Locating the pressure that gives GeO (P4/nmm) a chosen maximum zone-centre phonon frequency without LO shift

Calculations with LDA, run in GPAW 26.7.0, are used to find the pressure at which GeO (P4/nmm) has a maximum zone-centre phonon frequency without LO shift of 521.38 cm⁻¹ to within 0.60 cm⁻¹. The available settings are limited to 0, 0.5, 1 and 1.5 GPa.

The search starts at 0 GPa, which gives 517.64 cm⁻¹. The search began at one end of the range, where the value came out too low. Moving to the only side left, 0.5 GPa gives 521.74 cm⁻¹. That meets the target of 521.38 cm⁻¹ within the tolerance, and the search stops after two runs.